Search over pressure for a target lattice parameter c in TaNi2 (I4/mmm)

The task was to find the pressure at which the lattice parameter c of TaNi2 (I4/mmm) reached 7.8680 Å, within 0.0050 Å. This was determined with PBE calculations in VASP 6.6.1. Runs were possible only at 0, 3, 6 and 9 GPa.

Run one was done at 0 GPa and gave 7.8987 Å.

It was known that pressure usually shortens the lattice parameters. As the current value was too high, the search moved to 6 GPa, which gave 7.8367 Å.

By linear estimate from the two latest runs, the target lay near 3.0 GPa. The next run used 3 GPa and gave 7.8666 Å.

The result met the target of 7.8680 Å within the tolerance, so no further runs were made.